At what strain along [1-100] under uniaxial stress does the mean nearest-neighbour distance of Hf2Ta3C5 (R-3m) come to 2.2642 Å, within 0.0006 Å? Calculations with RPBE in SIESTA answer this. The runs are restricted to -1, -0.5, 0, +0.5 and +1 %.

A first calculation at 0 % yields 2.2697 Å. The value so far is too high. Since stretching a crystal usually moves its atoms apart, the next run uses −1 %, which gives 2.2586 Å.

By a straight line through the two latest runs, the target lies at about −0.50 %, so −0.5 % is next, giving 2.2640 Å. As this lies within the tolerance, no further runs are needed. The search took three runs.